# Identifying a crystal among crystals that contain zinc with a required minimum direct gap

The aim is to find, among 10 crystals that contain zinc, a crystal whose minimum direct gap is 0.741 eV to within 0.040 eV. Candidates are calculated one after another using LDA in CP2K. Prior to these calculations, all structures were relaxed using PBE+D3(BJ). The mean atomic mass of each candidate is already known and is listed below.

| candidate | mean atomic mass (u) |
|---|---|
| ZnSnO2 (Pm) | 54.0 |
| ZnSnO2 (P2_1/m) | 54.0 |
| ZnCd3Se4 (I-42m) | 89.8 |
| ZnGa2S4 (R-3m) | 47.6 |
| ZnCdSn2O4 (P4mm) | 59.9 |
| MgZnSn2O4 (P4/nmm) | 48.9 |
| MgZnSn2O4 (P4mm) | 48.9 |
| MgZnCl4 (C2/m) | 38.6 |
| Zn2CdSn3O6 (P4mm) | 57.9 |
| ZnSn3O4 (Pmm2) | 60.7 |

The selection is guided by a trend seen in earlier results for crystals that contain zinc: those with a higher mean atomic mass tend to have a smaller minimum direct gap.

Calculation begins with ZnGa2S4, which gives 0.823 eV.

The result is too high, so a crystal with a higher mean atomic mass is taken next: MgZnSn2O4 (P4/nmm), with a mean atomic mass of 48.9 u. It gives 1.548 eV.

For MgZnSn2O4 (P4/nmm), the result departs from the target despite the trend, which indicates that factors other than mean atomic mass play a part. The search goes on. Being too high, the last result points to a higher mean atomic mass. Zn2CdSn3O6, with 57.9 u, is calculated next and gives 0.743 eV.

This is the crystal that was sought, and the search ends here.